Finding the biaxial strain in the (010) plane at which MnFeNi2 (Pmmm) reaches a set maximum atomic spin moment

For MnFeNi2 (Pmmm), the biaxial strain in the (010) plane is sought that brings the maximum atomic spin moment to 2.69 μB, within 0.01 μB, using PBEsol calculations in the unnamed plane-wave code. The accessible settings are limited to -1.5, -0.75, 0, +0.75 and +1.5 %.

The search starts at 0 %, which gives 2.74 μB.

This is too high, and a single run does not show which way to go. A second run at -0.75 % gives 2.69 μB. That result meets the target of 2.69 μB within the tolerance. The search stops after two runs.